This experiment searches 9 crystals that contain antimony for a maximum zone-centre phonon frequency without LO shift of 392.4 cm⁻¹, with a tolerance of 20.0 cm⁻¹. The maximum zone-centre phonon frequency without LO shift of each candidate is obtained separately with MACE-MPA-0 in MACE. The table below lists the mean nearest-neighbour distance of each candidate, taken from earlier calculations.

```
candidate,structure,mean nearest-neighbour distance (Å)
Al2In5Sb7,R3m,2.78
Al3Sb2As,P3m1,2.58
NbPb2SbO6,Pmm2,2.06
TaZn2SbAs4,Pmm2,2.52
AlSb,wurtzite,2.69
Al3Sb2AsP4,R3m,2.44
Al4SbAs2P,Pm,2.45
YSbO4,I4_1/amd,1.97
SiSb2O7,P6_3/m,1.83
```

Within crystals that contain antimony, the mean nearest-neighbour distance and the maximum zone-centre phonon frequency without LO shift have so far tended to move in opposite directions, those with a larger mean nearest-neighbour distance mostly having a lower maximum zone-centre phonon frequency without LO shift. This informs the selection.

The search starts with NbPb2SbO6, which gives 793.8 cm⁻¹.

Above target. Next: Al3Sb2As, larger mean nearest-neighbour distance (2.58 Å). Result: 322.7 cm⁻¹.

On a linear estimate the target corresponds to a mean nearest-neighbour distance of about 2.50 Å. Among those left, TaZn2SbAs4 lies closest with 2.52 Å. Its result is 221.2 cm⁻¹.

The outcome for TaZn2SbAs4 runs counter to the expected tendency. Clearly more than the mean nearest-neighbour distance matters here. The search is continued. Since the value lies below the target, Al3Sb2AsP4 is chosen for its smaller mean nearest-neighbour distance of 2.44 Å. Its result is 402.4 cm⁻¹.

This crystal is therefore the one sought, and no further candidates are examined.